At which share of Cd replaced by Hg does the extinction coefficient at 193 nm of CdS (rock salt) come to 2.139? The tolerance is 0.040. To answer this, I ran mTASK calculations in VASP. The structures used here come from an earlier relaxation with r2SCAN. The set of possible settings is 0, 25, 50, 75 and 100 %, and no others can be run.

A first run is made at 100 %. It gives 1.516.

The first result, taken at the outermost setting, was under the target. The search can only move one way from there, so 75 % followed, giving 1.811.

I drew a straight line through the last two results. It meets the target at about 47 %. The nearest setting is 50 %, which gives 2.022.

A straight line through the last two runs reaches the target at about 36 %. The nearest available setting is 25 %. It gives 2.135.

The result matches 2.139 within the tolerance. So the search stops after four runs.